# Finding the biaxial strain in its plane that gives NbWTe4 (single layer) a chosen mean nearest-neighbour distance

For NbWTe4 (single layer), the mean nearest-neighbour distance is to reach 2.7603 Å, within 0.0004 Å. The biaxial strain in its plane needed for this is found with PBEsol calculations in GPAW. The calculations cover only the settings -1, 0, +1 and +2 %.

A first run is made at -1 %. The result is 2.7517 Å.

The result so far is too low. Since stretching a crystal usually moves its atoms apart, the next setting is 0 %. It gives 2.7547 Å.

A straight line through the last two runs reaches the target at about +1.9 %. The nearest setting available is +2 %. It gives 2.7602 Å.

This lies close enough to the target of 2.7603 Å. The search stops after three runs.

Every run described so far appears in the table below, in the order in which it was done.

<table>
<tr><th>strain (%)</th><th>mean nearest-neighbour distance (Å)</th></tr>
<tr><td>-1</td><td>2.7517</td></tr>
<tr><td>0</td><td>2.7547</td></tr>
<tr><td>2</td><td>2.7602</td></tr>
</table>